We search 9 crystals of space group R-3m for a basal-plane Drude plasma energy of 3.23 eV, allowing 0.20 eV. The basal-plane Drude plasma energy of each candidate is computed separately with PBEsol in SIESTA 5.4.2. Earlier calculations give the volume per atom of each candidate:

```
candidate,volume per atom (Å³)
Ti2N,12.24
CuPt,13.34
InCd2N,18.43
Li,19.74
Sb,30.47
NiRu,12.12
Mg2InN,17.02
Ca2N,22.93
NiCu,10.74
```

The choice is guided by earlier results for crystals of space group R-3m: where the volume per atom is larger, the basal-plane Drude plasma energy is mostly lower.

1. The first candidate is Li, and its basal-plane Drude plasma energy comes out as 6.51 eV.
2. To bring the value down, the next candidate has a larger volume per atom. This is Sb at 30.47 Å³, giving 2.59 eV.
3. To raise the value, the next candidate has a smaller volume per atom. This is Ca2N at 22.93 Å³, giving 3.32 eV.

This crystal falls within the tolerance and is therefore the match. The search took three runs.